**Locating a specified maximum zone-centre phonon frequency without LO shift among crystals of space group R3m**

Candidates: 10 crystals of space group R3m. The maximum zone-centre phonon frequency without LO shift of each is calculated in turn with PET-OMAD-S in UPET 0.3.1 until one reaches 783.7 cm⁻¹ within 10.0 cm⁻¹.

For guidance, the already known mean atomic mass of the candidates is tabulated below.

| candidate | mean atomic mass (u) |
|---|---|
| In3B4Sb4As3 | 79 |
| ZnCdTe2 | 108 |
| HgSiSb2 | 118 |
| Zn3CdHgS5 | 67 |
| Si4Ge5Sn | 59 |
| TaNbSiC | 78 |
| Zr2Nb2VN5 | 49 |
| MoSiC2 | 37 |
| In5As4P | 90 |
| Hf6NbC4N3 | 90 |

For crystals of space group R3m, earlier results show that those with a higher mean atomic mass mostly have a lower maximum zone-centre phonon frequency without LO shift. The next candidate is chosen on this basis.

The first candidate is In5As4P, with a maximum zone-centre phonon frequency without LO shift of 309.8 cm⁻¹.

To raise the value, a crystal with a lower mean atomic mass is taken: MoSiC2, at 37 u. Its result is 779.3 cm⁻¹.

This crystal is the one sought. The search is complete.